Aim of this experiment: find the biaxial strain in the (11-20) plane that brings the mean nearest-neighbour distance of MgSe (wurtzite) to 2.6220 Å (tolerance 0.0020 Å). Method: MACE-MPA-0, as implemented in MACE. In this protocol, the allowed settings are fixed to 0, +1.5, +3 and +4.5 %. Intermediate settings cannot be run.

The starting point is 0 %, with a result of 2.5993 Å. Known from physics: stretching a crystal usually moves its atoms apart. With the current value too low, the search moves to +1.5 % and obtains 2.6077 Å. Drawing a straight line through the last two results, we expect the target near +4.1 %. The closest setting we can use is +4.5 %. It gives 2.6263 Å. The runs at +1.5 % and +4.5 % lie on either side of the target. A run at +3 %, between them, gives 2.6169 Å. Result of the search: no setting found. Neighbouring settings +3 % and +4.5 % give values on either side of the target of 2.6220 Å, and both are outside the tolerance. Closest setting: +4.5 %, at 2.6263 Å. Linear estimate for the target: about +3.8 %.